A crystal with a maximum zone-centre phonon frequency without LO shift of 812.4 cm⁻¹, within a tolerance of 20.0 cm⁻¹, is sought among 14 crystals that contain calcium. Calculations are performed one crystal at a time, with MACE-MPA-0 in MACE 0.3.16.

The candidates and their previously known mean atomic masses are as follows.

| candidate | structure | mean atomic mass (u) |
|---|---|---|
| Ca4SnAs | I4mm | 59.0 |
| BaCaNbFeO6 | F-43m | 42.2 |
| Ca3ZnO | Pm-3m | 40.3 |
| CaMgPt6O8 | Pm-3 | 85.2 |
| Ca2TiNbO6 | P4/mmm | 31.7 |
| CaGa2CdPd | P4/nmm | 79.7 |
| CaTi2PbO6 | Pmm2 | 43.9 |
| Ca2ZrTiO6 | I4/m | 31.5 |
| CaMgNb2P4 | P4/mmm | 46.8 |
| Ca2GeO4 | P6_3mc | 31.0 |
| CaHfAl2O6 | P4/mmm | 36.9 |
| Ca2Zn2CdO5 | R3m | 40.3 |
| CaMgS2 | R-3m | 32.1 |
| Ca2ZrTaO6 | P4/mmm | 44.8 |

The choice of candidates is guided by earlier results for crystals that contain calcium, in which a higher mean atomic mass mostly goes with a lower maximum zone-centre phonon frequency without LO shift.

Starting with CaMgNb2P4, a value of 420.2 cm⁻¹ was obtained. To bring the value up, the next pick had a lower mean atomic mass. It was Ca2GeO4, whose mean atomic mass was 31.0 u, and the result was 912.8 cm⁻¹. A straight line through the last two results put the target at a mean atomic mass of about 34.2 u. Of the remaining candidates, CaMgS2 came nearest (32.1 u) and gave 297.8 cm⁻¹. Being below the target, the result points to a lower mean atomic mass. For Ca2ZrTiO6 (mean atomic mass 31.5 u), the calculation gave 799.0 cm⁻¹. This crystal reproduces 812.4 cm⁻¹ within the tolerance and is therefore the one that was looked for.